### Crystals of three elements with a specified mean nearest-neighbour distance

The task is to find, among 16 crystals of three elements, one with a mean nearest-neighbour distance within 0.0600 Å of 1.5914 Å. Each candidate requires a separate PBE+D3(BJ) calculation in VASP. Known mean atomic mass of the candidates:

| candidate | structure | mean atomic mass (u) |
|---|---|---|
| HfSiO | P4/nmm | 74.2 |
| Ti2TeSe3 | P-3m1 | 76.7 |
| MgZnO2 | P3m1 | 30.4 |
| K2NaCl3 | I4/mmm | 34.6 |
| SiSnS4 | P2/m | 45.8 |
| NbGaS4 | P-6m2 | 48.5 |
| VGaGe2 | R3m | 66.5 |
| BiSbI6 | R-3 | 136.5 |
| CdSiS3 | P3m1 | 47.3 |
| B4AsN3 | P-6m2 | 20.0 |
| P2TeO8 | C2/m | 28.9 |
| MgH2O2 | P-3m1 | 11.7 |
| CsSnBr3 | cubic perovskite | 98.3 |
| W2TeSe3 | P-3m1 | 122.0 |
| Sb2TeSe | P3m1 | 112.5 |
| GaIn3As4 | Amm2 | 89.2 |

Earlier results for crystals of three elements show that those with a higher mean atomic mass mostly have a larger mean nearest-neighbour distance. This guides the choice of the next candidate. The first run, on BiSbI6, yields 3.0412 Å. Since the value lies above the target, K2NaCl3 is chosen for its lower mean atomic mass of 34.6 u. It yields 2.9265 Å. The value is above the target, which calls for a lower mean atomic mass. MgH2O2, at 11.7 u, gives 1.1961 Å. From a straight line through the two latest results, the mean atomic mass sought is about 16.9 u, so B4AsN3, whose mean atomic mass of 20.0 u is nearest among those remaining, is calculated next. It gives 1.6207 Å. This is the crystal sought. The search is complete after four runs.